At what share of Zr replaced by V is the lattice parameter a of ZrN (rock salt) equal to 4.5657 Å, within 0.0020 Å? r2SCAN calculations in VASP give the answer. The available settings are 0, 3.7, 6.25 and 12.5 %, and no others can be run.

First run: 3.7 %, result 4.5745 Å. That is too high, and one run does not show which way to go. A second run at 6.25 % gives 4.5656 Å. The result lies within the tolerance, so no further run is needed.